### The biaxial strain in the (110) plane that gives ZnS (zinc blende) a chosen density

For ZnS (zinc blende), the aim is to locate the biaxial strain in the (110) plane at which the density equals 4.09 g/cm³ within 0.01 g/cm³. The runs below were done with r2SCAN in VASP. For this question the available runs cover -2, -1, 0, +1 and +2 % only.

The opening run is made at 0 % and comes out at 4.14 g/cm³. The value so far is too high, and since stretching a crystal usually lowers its density, the next setting to try is +1 %, which gives 4.09 g/cm³. With this the result falls inside the tolerance, so no further runs are needed.